Target: an elastic constant C12 of 53 GPa, within 6 GPa. Candidates: 12 crystals of space group P3m1. Each is calculated in turn with PET-OMat-S in UPET.

For each candidate, the mean nearest-neighbour distance was calculated earlier. The table below collects these values.

```
candidate    mean nearest-neighbour distance (Å)
MgZn3Te2Se2                                 2.57
In2Cu2Au                                    2.63
Hg3SeS2                                     2.61
InCuSnBi                                    2.83
Ge13Pb3                                     2.56
MnCo8Ni                                     2.46
TiSi4C5                                     1.91
MnPdBiSb                                    2.75
AlGaBAs3                                    2.29
CrFeCN                                      1.90
AlGa2B3N6                                   1.69
CuPd2Sb                                     2.64
```

The choice of candidates relies on earlier results for crystals of space group P3m1. There, the elastic constant C12 mostly falls as the mean nearest-neighbour distance rises. Those with a larger mean nearest-neighbour distance mostly have a lower elastic constant C12.

The first candidate is In2Cu2Au. Its elastic constant C12 comes out as 78 GPa. The last result is too high. A crystal with a larger mean nearest-neighbour distance is next. This is InCuSnBi, with a mean nearest-neighbour distance of 2.83 Å. It gives 36 GPa. A linear estimate from the last two results gives a mean nearest-neighbour distance of about 2.75 Å. The closest remaining candidate is MnPdBiSb, with 2.75 Å. Its result is 49 GPa. The tolerance is met. This crystal is the result of the search.